## Tuning the Debye temperature of GaSb (zinc blende) by share of Sb replaced by As

The share of Sb replaced by As is sought at which the Debye temperature of GaSb (zinc blende) comes to 276.98 K, to within 4.00 K. Runs use PBE with VASP. Calculations are available only at 0, 25, 50, 75 and 100 %.

Starting at 25 %, the run gives 262.59 K. Since the result falls short of the target and a single run cannot show the direction, 0 % is tried next. The result is 247.71 K. The last two results, joined by a straight line, point to about 49 %. At 50 %, the nearest setting, the result is 275.46 K. The result lies within the tolerance, and the search stops here.